At what share of Zn replaced by Hg does the bulk modulus of ZnTe (zinc blende) reach 47.8 GPa, to within 0.4 GPa? In this example we answer that question with PBEsol calculations in VASP 6.6.1. Only the following settings are available for the runs: 0, 25, 50, 75 and 100 %.

At 75 %, the first run comes out at 43.9 GPa. Since the result is too low and one point tells us nothing about the direction, we add a run at 25 %. This gives 47.9 GPa. This is within the tolerance, so the search ends here.